# Matching a chosen band gap within crystals that contain tin

We are looking for a crystal with a band gap of 2.46 eV, give or take 0.09 eV, among 11 crystals that contain tin. Each candidate is calculated in turn with LDA, using GPAW 26.7.0. These runs used structures relaxed previously with HSE06.

Known values of mean atomic mass for all candidates:

```
candidate    structure  mean atomic mass (u)
Lu4GeSnTe2         I-4                   143
CdSn4Se5          I4/m                    98
CdAg2SnTe3S         P1                   108
Mg2GeSnO6         C2/m                    34
SnS2             Fd-3m                    61
ZnSnAs2          I-42d                    83
ZnSnPbSe3         P3m1                   105
SnPbTeSe            Pc                   133
CdAg2SnTe3S         Cm                   108
SiSn            P6_3mc                    73
Zn2SiSnO6           R3                    37
```

For crystals that contain tin, earlier data show a smaller band gap mostly accompanying a higher mean atomic mass. That trend informs which candidate comes next.

We begin with Lu4GeSnTe2. Its band gap is calculated as 0.27 eV. Too low. Moving to a lower mean atomic mass, we try SnS2 (61 u), which gives 1.09 eV. Below target, hence a candidate with a lower mean atomic mass: Mg2GeSnO6, with 34 u, giving 2.44 eV. That matches the target of 2.46 eV. Search closed after three runs.